### Finding the share of Hf replaced by Nb that gives Zr2Hf3N5 (C2/m) the longitudinal speed of sound we want

Which share of Hf replaced by Nb gives Zr2Hf3N5 (C2/m) a longitudinal speed of sound of 6.86 km/s, to within 0.05 km/s? We find out by calculating with SevenNet-0 in SevenNet. Here the calculations cover 0, 33.3, 66.7 and 100 % and no other settings.

We begin with 100 %, which gives 7.09 km/s. Starting at an end of the range, we get a value that is too high. That leaves one direction to search in. 33.3 % comes next and gives 6.51 km/s. A straight line through the last two runs hits the target at about 74 %. The nearest setting we can use is 66.7 %, and it gives 6.84 km/s. That is within the tolerance, so we stop here after three runs.